Objective: one of 13 films with (100) faces with an electron affinity of 3.1 eV, to within 0.1 eV. Method: PBE0@PBE in GPAW 26.7.0, one candidate per run. Geometries were taken from a preceding PBE relaxation.

For each candidate, the band gap is available from earlier calculations and is given in the table below.

| candidate | crystal structure | film | band gap (eV) |
|---|---|---|---|
| BeO(100) | P4_2/mnm | 4.6 Å | 7.7 |
| NaAuO2(100) | C2/m | 11.9 Å | 3.4 |
| YNbO4(100) | P2_1 | 5.2 Å | 5.3 |
| SiGe5(100) | I-4m2 | 6.1 Å, H-capped | 2.6 |
| Al3Ga2As5(100) | Imm2 | 6.1 Å | 1.5 |
| NbSi2BiO8(100) | I-4m2 | 10.3 Å | 4.1 |
| In5AsP4(100) | Imm2 | 8.5 Å | 2.3 |
| Ba4In2Te2S5(100) | P4/mbm | 4.2 Å | 3.2 |
| Al2BN3(100) | Cmc2_1 | 8.9 Å | 4.6 |
| NbAlO4(100) | C2/m | 17.5 Å | 5.9 |
| YTeF(100) | P4/nmm | 8.1 Å | 2.8 |
| GaAlAs2(100) | C2 | 14.2 Å | 2.1 |
| GaIn2N3(100) | Cmc2_1 | 10.4 Å | 1.9 |

Previous results for films with (100) faces establish a tendency for the electron affinity to be smaller where the band gap is larger. The search makes use of this. Initial candidate: NbSi2BiO8(100), with 3.7 eV. The next candidate, YNbO4(100), has a larger band gap of 5.3 eV, chosen because the last result was too high. Its result is 3.1 eV. With this result, the crystal matching the target of 3.1 eV is found.